The target is a formation energy of -0.8734 eV/atom (within 0.0300 eV/atom) for Ta4Nb2N3 (Cm). Calculations with PBEsol in VASP locate the required share of N replaced by C. Within this study, simulations are restricted to 0, 33.3, 66.7 and 100 %.

We start at 66.7 % and obtain -0.7755 eV/atom. Above target after one run, the search continues at 0 %, with a result of -1.0827 eV/atom. Following a straight line through the latest pair of runs points to roughly 45 %. The calculation at 33.3 % returns -0.9494 eV/atom. No setting meets the tolerance. The target of -0.8734 eV/atom lies between the results for the neighbouring settings 33.3 % and 66.7 %, yet neither is close enough. The closest is 33.3 %, with -0.9494 eV/atom. A straight line between the two results reaches the target at about 48 %.

For reference, each run is given below in chronological order.

```
share replaced (%),formation energy (eV/atom)
66.7,-0.7755
0,-1.0827
33.3,-0.9494
```